Finding a crystal with a set ionisation energy among films that contain gallium

The target is an ionisation energy of 5.166 eV, within 0.030 eV. The candidates are 11 films that contain gallium. Each run uses PBE in VASP 6.6.1 on one candidate. For each candidate, the band gap is already known from previous calculations. The table collects these values.

| candidate | crystal structure | film | band gap (eV) |
|---|---|---|---|
| AlGa2SbP2(100) | I-4m2 | 4.1 Å | 0.9 |
| GaAlAs2(11-20) | R3m | 8.1 Å | 1.1 |
| Al2Ga2InSb5(100) | Imm2 | 8.9 Å | 0.8 |
| GaCuS2(11-20) | P3m1 | 3.8 Å | 1.9 |
| GaInN2(11-20) | P3m1 | 5.1 Å | 0.6 |
| Ga4SbAsP2(100) | – | 8 Å, Sb at the surface | 1.4 |
| GaInAsN(11-20) | R3m | 3.8 Å | 1.6 |
| Ga5Sb3As2(11-20) | R3m | 4.3 Å | 1.1 |
| Ga2O3(110) | C2/m | 9.0 Å | 1.8 |
| Al2Ga3Sb3As2(11-20) | R3m | 8.5 Å | 0.8 |
| Al5GaAs6(10-10) | P31m | 6.1 Å | 0.9 |

Within films that contain gallium, the ionisation energy is mostly higher where the band gap is larger. This rule from earlier results directs the search.

1. The first run is for GaInAsN(11-20). It gives 5.365 eV.
2. The result is too high. So the search turns to a smaller band gap. The choice is GaAlAs2(11-20), at 1.1 eV. Its result is 5.170 eV.

This is within the tolerance. This crystal is the one sought.